**Adjustment of biaxial strain in the (001) plane to reach a set mean nearest-neighbour distance for CsBr (rock salt)**

The question was at which biaxial strain in the (001) plane the mean nearest-neighbour distance of CsBr (rock salt) would be 3.625 Å, with a tolerance of 0.010 Å. It was answered by runs with r2SCAN in VASP 6.6.1. The runs were restricted to the following settings: -4.5, -3, -1.5 and 0 %.

The first run, at 0 %, gave 3.660 Å.

The value so far was too high. Since stretching a crystal usually moves its atoms apart, the next run used -3 %, which gave 3.551 Å.

A linear estimate from the last two runs gave about -1.0 %, and the calculation was therefore made at -1.5 %, the nearest setting, yielding 3.606 Å.

The search ended without a matching setting. Between -1.5 % and 0 %, which were adjacent, the results bracketed 3.625 Å without either lying within the tolerance. The nearest value, 3.606 Å, belonged to -1.5 %. A straight line through both results crossed 3.625 Å near -1.0 %.